Finding the biaxial strain in the (001) plane that gives FeCoNiPt (Pmmm) a target density

Using PBE in GPAW, I searched for the biaxial strain in the (001) plane that gives FeCoNiPt (Pmmm) a density of 12.368 g/cm³, within 0.030 g/cm³. I can give results for -2, -1, 0, +1 and +2 % only, since these are the settings at which runs are possible.

At 0 %, the first result is 12.237 g/cm³. Because stretching a crystal usually lowers its density and the current value is too low, the next setting to try is -2 %. It gives 12.496 g/cm³. A linear estimate gives about -1.0 %. The nearest setting to that is -1 %, where the result is 12.365 g/cm³. This falls within the tolerance, so I ended the search.